# Finding the biaxial strain in the (110) plane that gives SiC (zinc blende) a chosen band gap

We look for the biaxial strain in the (110) plane that gives SiC (zinc blende) a band gap of 1.52 eV, within 0.01 eV, using SCAN calculations in VASP. The available runs cover 0, +1, +2 and +3 % and nothing in between.

Starting from 0 %, the calculation gives 1.71 eV. The search began at one boundary of the settings, where the value proved too high. Moving to the only side left, it tries +2 % and finds 1.54 eV. That step went the right way but not far enough, so the next run goes further, to +3 %. It gives 1.48 eV. The search ends without a match. The target, 1.52 eV, falls between the results for +2 % and +3 %, two adjacent settings, yet both miss it by more than the tolerance. The nearest result is 1.54 eV, from +2 %. Drawing a straight line between the two results puts the target at roughly +2.3 %.

All of the runs discussed above are gathered here in the order they were performed.

```
strain (%)  band gap (eV)
0                    1.71
2                    1.54
3                    1.48
```